Among 11 crystals that contain zinc, we seek one whose longitudinal speed of sound is 5.619 km/s, within 0.100 km/s. Calculations with LDA in SIESTA 5.4.2 check the candidates one at a time. Earlier calculations supply one number per candidate: its mean nearest-neighbour distance. The table gives these numbers.

| candidate | structure | mean nearest-neighbour distance (Å) |
|---|---|---|
| Mg2ZnHgTe3S | Pmm2 | 2.573 |
| ZnGeSe | P3m1 | 2.623 |
| ZnCd3Te2S2 | Cmm2 | 2.466 |
| Zn2TeS | P3m1 | 2.415 |
| ZnAl4CdO8 | F-43m | 1.924 |
| ZnHgTeSe | P3m1 | 2.563 |
| ZnO | wurtzite | 1.942 |
| ZnSe | wurtzite | 2.437 |
| Zn3Pd | P-6m2 | 2.591 |
| ZnS | wurtzite | 2.312 |
| ZnTe | wurtzite | 2.627 |

The choice follows a trend seen in earlier results for crystals that contain zinc. In these crystals, the longitudinal speed of sound mostly falls as the mean nearest-neighbour distance rises. A larger mean nearest-neighbour distance usually means a lower longitudinal speed of sound.

For ZnSe, the first candidate, the longitudinal speed of sound is 4.509 km/s. Too low. ZnS has a smaller mean nearest-neighbour distance, namely 2.312 Å, so it comes next. It gives 5.608 km/s. That matches the target of 5.619 km/s. The search ends here, after two runs.